The goal is to find, among 10 crystals that contain lead, a crystal with an elastic constant C11 of 68 GPa. A deviation of 6 GPa is accepted. The elastic constant C11 of each candidate is computed separately with MACE-MPA-0 in MACE 0.3.16. The table below gives the formation energy of each candidate, taken from earlier calculations.

| candidate | formation energy (eV/atom) |
|---|---|
| SnPb2Se3 (P-3m1) | -0.5280 |
| SiGe2Pb (R3m) | 0.2138 |
| MgPbS2 (R-3m) | -0.9316 |
| YPbPO (P4/mmm) | -1.2880 |
| Pt4GePb (P-6m2) | -0.0720 |
| GePb5C4 (R3m) | 1.2303 |
| Ba2ZrPbO6 (Fm-3m) | -2.6196 |
| InSiPb (P6_3/mmc) | 0.3650 |
| CoAuPb4 (I422) | 0.1499 |
| GePbB2O6 (R-3) | -2.1030 |

Within crystals that contain lead, the formation energies and elastic constants C11 from earlier results mostly move in opposite directions. A higher formation energy thus points to a lower elastic constant C11. This guides which candidate is tried next.

The search begins with CoAuPb4, which gives an elastic constant C11 of 82 GPa. Too high, so we move to a higher formation energy. The candidate is SiGe2Pb, at 0.2138 eV/atom. The calculation yields 71 GPa. This crystal fulfils the target of 68 GPa. The search is complete.